### Finding the thickness of a film with (001) faces that gives TiSi2 (Cmcm) a chosen work function

For TiSi2 (Cmcm), the work function depends on the thickness of a film with (001) faces. The search seeks a work function of 4.205 eV, within 0.010 eV. The calculations use SIESTA with PBEsol. The crystal structures had been relaxed with PBE before these calculations. Calculations are available only at 3.6, 5.4, 7.2 and 8.9 Å.

The first run is made at 8.9 Å. The result is 4.404 eV. A result that is too high at an extreme setting leaves settings on one side only. The search therefore continued with 5.4 Å. This run gave 4.327 eV.

The direction was right, but the step was too short. A run at 3.6 Å follows. The result is 4.200 eV. This is close enough to the target. The search took three runs in all.

The runs are collected in the table below. They are listed in the order in which they were carried out.

| thickness (Å) | work function (eV) |
|---|---|
| 8.9 | 4.404 |
| 5.4 | 4.327 |
| 3.6 | 4.200 |